Finding the pressure that gives Cd2PbTe2Se (Imm2) the wanted minimum direct gap

Here we search for the pressure that gives Cd2PbTe2Se (Imm2) a minimum direct gap of 1.093 eV, within 0.010 eV. Each run is a calculation with PBEsol in VASP. For this question, the runs are limited to 0, 2, 4 and 6 GPa. Other settings cannot be computed here.

The first run, at 0 GPa, gives 1.043 eV. Here is what we know so far: the first run used the end of the range, and its value is too low. The remaining settings all lie on one side of it. Trying 2 GPa next, we get 1.098 eV.

This falls within the tolerance, so the search is finished. For exactly 1.093 eV, interpolation between the runs gives a setting of about 1.82 GPa.